## MgSiO3 (C2/m): setting the volume per atom by biaxial strain in the (001) plane

Using VASP 6.6.1 with PBEsol, we look for the biaxial strain in the (001) plane at which the volume per atom of MgSiO3 (C2/m) comes to 10.52 Å³, to within 0.04 Å³. At settings other than 0, +1.5, +3 and +4.5 %, no runs can be done.

With 0 % as the starting point, the value is 10.03 Å³. So far the result is too low. Because stretching a crystal usually gives it more volume, the search turns to +3 %. The run there gives 10.53 Å³. This falls within the tolerance, so the search for 10.52 Å³ ends with two runs. By interpolation, the setting for exactly 10.52 Å³ is roughly +2.94 %.